**Worked exercise: setting the lattice parameter a of Al2SbAs (P-4m2) through the share of As replaced by P**

Using PBEsol in VASP, we searched for the share of As replaced by P at which the lattice parameter a of Al2SbAs (P-4m2) equalled 4.127 Å within 0.004 Å. The available settings were 0, 25, 50, 75 and 100 %, and no calculations were made between or beyond them.

At 50 %, the first calculation gave 4.147 Å. Too high, but one run alone did not reveal which way to move. A run at 0 % followed and gave 4.188 Å.

The linear estimate from the last two runs was about 74 %. The closest setting available was 75 %, and it gave 4.126 Å. This was within the tolerance of the target, and the search ended after three runs.